Among 11 crystals that contain nickel, one with an elastic constant C12 of 147 GPa is sought. The tolerance is 6 GPa. Calculations use r2SCAN in the unnamed code and cover one candidate per run.

Input data: the formation energy of each candidate, from earlier calculations.

```
candidate	structure	formation energy (eV/atom)
Co7Ni2	P-31m	-0.0111
TaAlNiRu	P4mm	-0.4792
TaAlNiCu	P4mm	-0.2739
MnNiF6	R-3	-2.5342
YNiBi	half-Heusler	-0.7666
NbNiWMo	F-43m	0.1329
TiNiSi	half-Heusler	-0.8248
NiS	NiAs type	-0.3691
TiNiWMo	F-43m	-0.0316
NbAl5Ni2	I4/mmm	-0.5615
NiRuSi4	P4/mmm	-0.3541
```

Earlier results for crystals that contain nickel show a trend. Those with a higher formation energy mostly have a higher elastic constant C12. This guides the choice of candidates. The search starts with NbAl5Ni2. The calculated elastic constant C12 is 70 GPa. Too low. The next pick is NbNiWMo, whose formation energy is higher, at 0.1329 eV/atom. It gives 223 GPa. Linear estimate: formation energy of about -0.2120 eV/atom. Nearest remaining candidate: TaAlNiCu, at -0.2739 eV/atom. Result: 171 GPa. A linear estimate from the last two results gives a formation energy of about -0.4617 eV/atom. The closest remaining candidate is TaAlNiRu, with -0.4792 eV/atom. Its result is 145 GPa. This is the crystal looked for. The search concludes.